To find the biaxial strain in the (001) plane that gives B7PN6 (I-4m2) a volume per atom of 6.66 Å³ within 0.01 Å³, I ran PET-OMAD-S calculations in UPET 0.3.1. We can only run the calculations at 0, +0.75, +1.5 and +2.25 %.

I started at 0 %, which gives 6.52 Å³. The value so far is too low. Since stretching a crystal usually gives it more volume, the next run was +0.75 %, which gave 6.59 Å³.

A linear estimate through the last two runs gives about +1.50 %. +1.5 % is the nearest setting there, with 6.66 Å³. That is within the tolerance of the target, so the search ends here.